**Shear modulus screening of elemental crystals**

We search 13 elemental crystals for a shear modulus of 71.6 GPa within 8.0 GPa, running SCAN in VASP on one candidate after another.

For each candidate, the volume per atom is known from earlier calculations and appears in the following table.

| candidate | volume per atom (Å³) |
|---|---|
| Si (P6_3/mmc) | 19.989 |
| Sn (diamond) | 35.244 |
| Au (fcc) | 17.080 |
| Fe (fcc) | 9.838 |
| Fe (bcc) | 11.490 |
| Cu (fcc) | 11.268 |
| Mo (bcc) | 15.599 |
| Ge (Pm-3m) | 19.196 |
| Ag (bcc) | 17.108 |
| Ir (fcc) | 13.582 |
| Ni (fcc) | 10.334 |
| W (bcc) | 15.672 |
| Zr (fcc) | 23.198 |

Within elemental crystals, a larger volume per atom mostly means a lower shear modulus, as earlier results show. This trend steers the selection.

The first candidate is Sn, with a shear modulus of 23.1 GPa. The result falls short of the target. We move to a smaller volume per atom and take Zr (23.198 Å³), which yields 33.6 GPa. Below target. Next comes Si, with a smaller volume per atom (19.989 Å³), and the result is 68.0 GPa. This crystal fits the target of 71.6 GPa, and the search stops here.